This part asks at which thickness of a film with (10-10) faces the electron affinity of CdSe (wurtzite) comes to 4.35 eV, with a tolerance of 0.04 eV. To answer this, calculations were run with PBEsol in VASP. No settings other than 3.7, 7.4, 11.2 and 14.9 Å can be used in the calculations.

At 14.9 Å, the first calculation gives 4.68 eV. Since the first result was too high and it came from the setting at the very end of the range, the search had to move in the only direction left. This led to 7.4 Å, which gave 4.38 eV. The result is within the tolerance, so the search is complete after two runs.